For SrPb3 (Cu3Au type), the share of Sr replaced by Ca is to be found at which the lattice parameter a equals 4.9424 Å within 0.0040 Å. To this end, a series of calculations is performed in UPET 0.3.1 with PET-OMAD-S. Runs were possible at 0, 25, 50, 75 and 100 % only, and the discussion below is confined to these settings.

The search begins at 25 %, where the result is 4.9243 Å. As the value falls short of the target and the direction of change is not yet known, a second run is carried out at 75 %. It gives 4.8836 Å. A straight line through the last two results reaches the target at about 3 %. The nearest available setting is 0 %, which gives 4.9437 Å. With this result, the target of 4.9424 Å is met within the tolerance, and the search concludes after three runs.

For reference, the following table lists every run in the sequence in which it was performed.

| share replaced (%) | a (Å) |
|---|---|
| 25 | 4.9243 |
| 75 | 4.8836 |
| 0 | 4.9437 |